Calculations with ABINIT, using PBE, are performed candidate by candidate in order to find which of 8 crystals that contain tantalum has a density of states near the Fermi level of 1.2 states/eV per atom, within 0.1 states/eV per atom. The calculations start from structures that had been relaxed with r2SCAN.

The candidates, together with their mean atomic mass, already known, are set out below.

<table>
<tr><th>candidate</th><th>structure</th><th>mean atomic mass (u)</th></tr>
<tr><td>TaSi2C3</td><td>P3m1</td><td>45.53</td></tr>
<tr><td>TiTa3Mo4</td><td>Cmm2</td><td>121.81</td></tr>
<tr><td>TaNb2CN2</td><td>P-6m2</td><td>67.80</td></tr>
<tr><td>HfTa2SiC2</td><td>P-3m1</td><td>98.75</td></tr>
<tr><td>TaNbRu6</td><td>P4/mmm</td><td>110.03</td></tr>
<tr><td>TaMo3N4</td><td>P-6m2</td><td>65.60</td></tr>
<tr><td>Ba2TiTaO6</td><td>P4/mmm</td><td>59.95</td></tr>
<tr><td>TaSiC2</td><td>R3m</td><td>58.26</td></tr>
</table>

Which candidate to try is decided with reference to crystals that contain tantalum, for which earlier work shows that a higher mean atomic mass is mostly accompanied by a higher density of states near the Fermi level.

First in line is TaNb2CN2, with a calculated density of states near the Fermi level of 0.4 states/eV per atom.

The value lies below the target, and TaNbRu6, whose mean atomic mass of 110.03 u is higher, is tried next. The result is 1.2 states/eV per atom.

This crystal therefore meets the requirement, and the search is complete.